**Choosing the share of Na replaced by Li that gives Na2CO3 (P6_3/mmc) a wanted refractive index at 589 nm with excitons**

Here the task is to find which share of Na replaced by Li gives Na2CO3 (P6_3/mmc) a refractive index at 589 nm with excitons of 1.566, within 0.005, and G0W0+BSE calculations in VASP do the work. The starting point is a set of structures relaxed with HSE06, a different method from the one behind these results. We're limited here, because the only settings available for a run are 0, 25, 50, 75 and 100 %.

We start at 100 %, which gives 1.611. The first run lay at the limit of the available settings, and its value is too high. Of the settings left, 75 % is taken next. The result is 1.569. That is within the tolerance of the target, so the search stops here.